**Screening films with (001) faces by electron affinity**

This search uses LAK in VASP 6.6.1 to calculate the electron affinity of 11 films with (001) faces, one at a time, until one comes to 2.3 eV within 0.2 eV. The geometries come from an earlier relaxation with PBEsol.

Earlier calculations already give the band gap of each candidate:

```
candidate	crystal structure	film	band gap (eV)
LiCl(001)	rock salt	15.4 Å	6.797
Ge2SnO6(001)	C2/c	8.0 Å	1.642
HfO2(001)	rutile	4.8 Å	2.834
GeO2(001)	P4_12_12	9.0 Å	2.508
SrS(001)	–	15 Å, Sr at the surface	3.061
LiI(001)	rock salt	11.8 Å	5.206
Sr3Pb2S5(001)	–	15 Å, Pb at the surface	1.754
SrCO3(001)	Pnma	12.6 Å	4.428
Ge3Sn3Se4O8(001)	–	8 Å, Se at the surface	0.545
Sc2AlN3(001)	Immm	18.3 Å	1.122
Ti5Se2O8(001)	–	12 Å, Se at the surface	0.770
```

For films with (001) faces, earlier data suggest the band gap and the electron affinity mostly move in opposite directions: a larger band gap usually means a smaller electron affinity. This steers the search.

The search opens with Ge3Sn3Se4O8(001), and the result is 5.1 eV.

Above target. Next is SrS(001), chosen for its larger band gap (3.061 eV), and it gives 1.8 eV.

Using a linear estimate, a band gap of about 2.680 eV should hit the target. The best match left is HfO2(001), with 2.834 eV, and its result is 2.3 eV.

This crystal fits the target, and the search ends here.